Calculations with SevenNet-l3i5 in SevenNet, performed for one candidate at a time, were used to find which of 11 crystals that contain germanium has a volume per atom of 9.8 Å³, within 0.9 Å³. For every candidate, the mean atomic mass is available beforehand, as listed below.

| candidate | structure | mean atomic mass (u) |
|---|---|---|
| Si3Ge5 | P3m1 | 55.93 |
| HfGeTe4 | Cmc2_1 | 126.92 |
| ZrZn2GeO6 | R3 | 39.06 |
| Si3GeO8 | Pmmm | 23.74 |
| NiRuSiGe | Pmn2_1 | 65.12 |
| Si2Ge3Sn | I-4m2 | 65.46 |
| TiNbGe2 | R-3m | 71.51 |
| LaIrGe | I4_1md | 134.59 |
| Li2GeTeO6 | R3 | 31.01 |
| GeSn3 | P-4m2 | 107.19 |
| CuAgGeTe3 | Cm | 104.47 |

Earlier results for crystals that contain germanium show that those with a higher mean atomic mass mostly have a larger volume per atom, and this trend guided the choice of candidates.

We began with ZrZn2GeO6, whose volume per atom comes out as 11.1 Å³. Next, Li2GeTeO6 was chosen for its lower mean atomic mass of 31.01 u, since the previous value was too high. It yields 9.8 Å³. Accordingly, this is the crystal being sought, found after two runs.